We searched 8 crystals of space group P4mm for one with a refractive index of 2.48 (within 0.02). Candidates were calculated one after another with PBEsol in VASP. Each candidate's band gap had been calculated earlier. These values are given below.

```
candidate   band gap (eV)
SrMgTi2O6            2.16
TiSnO3               0.88
Mg2ZrTiO6            2.85
ZrSnO3               1.27
ZrHfPb2O6            2.15
Rb2Ca2SbAs           1.47
HfSnO3               1.32
TiPbSO2              0.87
```

The choice followed earlier results for crystals of space group P4mm, in which a larger band gap was mostly accompanied by a lower refractive index. The first candidate was Mg2ZrTiO6, and its refractive index came out as 2.00. Too low. The next candidate, Rb2Ca2SbAs, had a smaller band gap of 1.47 eV and came out at 2.48. It was within the tolerance, so this crystal was the one sought and the search stopped.